Target refractive index at 193 nm among crystals that contain selenium

Which of 10 crystals that contain selenium has a refractive index at 193 nm of 2.149, within 0.050? Candidates are calculated one at a time with r2SCAN in VASP.

The table below gives the band gap of each candidate. All values come from earlier calculations.

```
candidate            band gap (eV)
ZnPbSe2 (P4/mmm)               0.0
Zn3PbSe4 (Pm-3m)               0.0
Cu2ZnSnSe4 (I-42m)             0.0
CuBSeS (I2_12_12_1)            1.8
CuAgHgSiSe4 (I-4)              0.2
CdHgSn2Se2 (Pccm)              0.0
InAgSe2 (I-42d)                0.4
Al3GaTe2Se2S2 (P1)             2.2
ZnCu2SiSe4 (I-42m)             0.8
Ag4TeSeS4 (Cm)                 0.0
```

Among crystals that contain selenium, a larger band gap mostly goes with a higher refractive index at 193 nm. This is known from earlier results. We use it to choose the next candidate.

The first calculation, for ZnPbSe2, gives 1.115.

Too low a result calls for a larger band gap. The candidate ZnCu2SiSe4, at 0.8 eV, gives 2.367.

The value lies above the target. The next choice is InAgSe2, with a smaller band gap of 0.4 eV. It gives 2.117.

This value is within the tolerance. The search ends with this crystal, after three runs.